Choosing among crystals with the rock-salt structure to match a set minimum direct gap

Using PW91 in FLEUR MaX-R8.1, we look through 16 crystals with the rock-salt structure one by one for a minimum direct gap of 9.29 eV, within 0.30 eV. The geometries used here come from an earlier relaxation with PBEsol. The mean atomic mass of all candidates is already available, as shown in the following table.

```
candidate  mean atomic mass (u)
CaTe                         84
CsCl                         84
LiF                          13
LiCl                         21
GeTe                        100
SrTe                        108
AgCl                         72
NaI                          75
SrO                          52
PbS                         120
PbTe                        167
PbSe                        143
NaCl                         29
RbBr                         83
CsBr                        106
RbCl                         60
```

Previous results for crystals with the rock-salt structure point to a trend: a higher mean atomic mass mostly comes with a smaller minimum direct gap. The search follows this trend.

A first calculation, for CsBr, yields a minimum direct gap of 4.50 eV.

This is below the target, so we move to a crystal with a lower mean atomic mass, namely NaCl (29 u), which gives 5.18 eV.

Since the value is too low, a crystal with a lower mean atomic mass comes next. That is LiF, at 13 u, and it yields 9.18 eV.

That matches the target of 9.29 eV, and the search stops after three runs.